Among 12 films that contain sulfur, I look for one whose minimum direct gap is 1.09 eV within 0.10 eV. Each candidate gets its own PBEsol calculation in VASP.

I list below the known mean nearest-neighbour distance of the candidates, as obtained in earlier calculations.

| candidate | crystal structure | film | mean nearest-neighbour distance (Å) |
|---|---|---|---|
| MgCdS2(110) | P4/mmm | 15.9 Å | 2.6112 |
| Zn2Cd2S3O(11-20) | – | 8 Å, O at the surface | 2.1538 |
| Zn5TeSeS3(010) | Imm2 | 5.9 Å | 2.3357 |
| Zn2TeS(11-20) | P3m1 | 8.1 Å | 2.3537 |
| Pb2TeS(010) | C2/m | 4.4 Å | 2.7765 |
| MgZnS2(11-20) | R3m | 7.8 Å | 2.3048 |
| K4C4S3N4O(010) | – | 13 Å, O at the surface | 1.6963 |
| La2SO2(11-20) | P-3m1 | 6.0 Å | 2.4174 |
| Sn2SeS(110) | – | 8 Å, S at the surface | 2.7102 |
| ZnCd2SeS2(100) | I-4m2 | 4.1 Å | 2.3734 |
| Li2S(110) | antifluorite | 8.0 Å | 2.3887 |
| BaS(110) | rock salt | 20.2 Å | 3.1065 |

For films that contain sulfur, earlier results link a larger mean nearest-neighbour distance to a lower value of minimum direct gap in most cases. I pick candidates with this in mind.

1. First I calculate Sn2SeS(110) and get 0.74 eV.
2. Below the target. A crystal with a smaller mean nearest-neighbour distance comes next, MgCdS2(110) with 2.6112 Å, giving 1.14 eV.

This is the crystal I was looking for, so the search ends here.